The question was which of 8 crystals of three elements had a transverse speed of sound of 2.26 km/s, within 0.07 km/s. The transverse speed of sound was calculated for one candidate at a time with WC in SIESTA 5.4.2. Earlier calculations had given the volume per atom for each candidate, listed in the table below.

\begin{tabular}{lr}
\hline
candidate & volume per atom (Å³) \\
\hline
HfZnCu2 (Heusler) & 13.97 \\
AlInP2 (P-4m2) & 23.13 \\
ZrHfN2 (P4/mmm) & 11.68 \\
CuPtSn2 (P-3m1) & 19.57 \\
ZrRuTe (half-Heusler) & 20.77 \\
GaInP2 (P-4m2) & 23.11 \\
ZnCd3Te4 (P-43m) & 32.91 \\
BaAu2Se2 (I4/mmm) & 24.05 \\
\hline
\end{tabular}

In earlier results for crystals of three elements, those with a larger volume per atom tended to have a lower transverse speed of sound. Candidates were chosen with this in mind. The calculation for ZnCd3Te4, the starting candidate, gave 1.52 km/s. Since the value fell short of the target, the next candidate was BaAu2Se2, with a smaller volume per atom of 24.05 Å³. Its result was 1.39 km/s. The value for BaAu2Se2 ran against the rule of thumb. The volume per atom was therefore not the only factor. A candidate with a smaller volume per atom was needed because the result was too low. CuPtSn2, with 19.57 Å³, gave 1.83 km/s. Drawing a straight line through the previous two results pointed to a volume per atom of about 15.19 Å³. Among those left, HfZnCu2 (13.97 Å³) was closest. Its result was 2.28 km/s. This crystal matched the target of 2.26 km/s, and the search was ended after four runs.